The question was at which biaxial strain in the (001) plane the mean nearest-neighbour distance of Al5AsP4 (I-4) came to 2.369 Å, within 0.001 Å. This was answered by PBEsol calculations in VASP. Runs were possible only at -3, -2, -1 and 0 %.

The first run, at 0 %, gave 2.377 Å. Result too high. Because stretching a crystal usually moves its atoms apart, the search moved to −2 %, which returned 2.362 Å. The last two results, joined by a straight line, put the target near −1.1 %. The next run was at −1 %, the closest available, and gave 2.369 Å. The search ended here, since the result was inside the tolerance. Total: three runs.